# Biaxial strain in the (0001) plane and the band gap of W2MoO9 (P-3m1)

At which biaxial strain in the (0001) plane does the band gap of W2MoO9 (P-3m1) reach 0.33 eV, within 0.01 eV? Calculations with PBE in VASP answer this. Only the settings 0, +1.2, +2.4 and +3.6 % are available for runs.

First, a run at +1.2 %. It gives 0.31 eV. The result falls short of the target. We need a second point to find the direction. At +2.4 % we get 0.28 eV. The last two runs suggest, on a straight line, about +0.4 %. So the next run is at 0 %, the nearest setting. It gives 0.33 eV. This matches the target within the tolerance, so the search ends after three runs.